We determine the pressure at which the minimum direct gap of ScInN2 (I4_1/amd) reaches 1.778 eV to within 0.030 eV, using PBEsol calculations in SIESTA. The search is restricted to the discrete settings 0, 5, 10 and 15 GPa.

An initial run at 0 GPa yields 1.715 eV.

Because the first run, performed at the limiting setting, fell short of the target, the search is confined to one side, and 5 GPa is evaluated next, yielding 1.890 eV.

No admissible setting is found: 0 GPa and 5 GPa are neighbouring settings whose results bracket 1.778 eV, but neither lies within the tolerance. The nearest result, 1.715 eV, is obtained with 0 GPa, and a straight line between the two results reaches the target at about 1.8 GPa.